# Search for a target density among crystals of two elements

Which of 11 crystals of two elements has a density of 3.98 g/cm³, within 0.40 g/cm³? The density is calculated with rev-vdW-DF2 in CP2K, one candidate at a time.

Below, each candidate is listed with its known mean atomic mass.

```json
[
  {"candidate": "Cu3Pt", "structure": "Cu3Au type", "mean atomic mass (u)": 96.4},
  {"candidate": "NiRu3", "structure": "Pmm2", "mean atomic mass (u)": 90.5},
  {"candidate": "ZrO2", "structure": "I4_1/amd", "mean atomic mass (u)": 41.1},
  {"candidate": "Sb2O5", "structure": "Cmcm", "mean atomic mass (u)": 46.2},
  {"candidate": "SiO2", "structure": "Cc", "mean atomic mass (u)": 20.0},
  {"candidate": "Rb2Te", "structure": "antifluorite", "mean atomic mass (u)": 99.5},
  {"candidate": "WSe2", "structure": "Pa-3", "mean atomic mass (u)": 113.9},
  {"candidate": "NiHg4", "structure": "Im-3m", "mean atomic mass (u)": 172.2},
  {"candidate": "CaPt2", "structure": "cubic Laves", "mean atomic mass (u)": 143.4},
  {"candidate": "SiC", "structure": "R3m", "mean atomic mass (u)": 20.0},
  {"candidate": "MgF2", "structure": "fluorite", "mean atomic mass (u)": 20.8}
]
```

The choice among crystals of two elements is guided by earlier results. Within crystals of two elements, a higher mean atomic mass mostly comes with a higher density.

First, SiC is calculated: 3.19 g/cm³.

This is too low, so a crystal with a higher mean atomic mass is next: MgF2, at 20.8 u. It gives 3.38 g/cm³.

The result falls short of the target. ZrO2, whose mean atomic mass is higher at 41.1 u, follows and gives 4.73 g/cm³.

The results so far and the rule guiding the search place the wanted crystal at a mean atomic mass between 20.8 u and 41.1 u. No untried candidate falls in this range. The closest result was that of MgF2, at 3.38 g/cm³.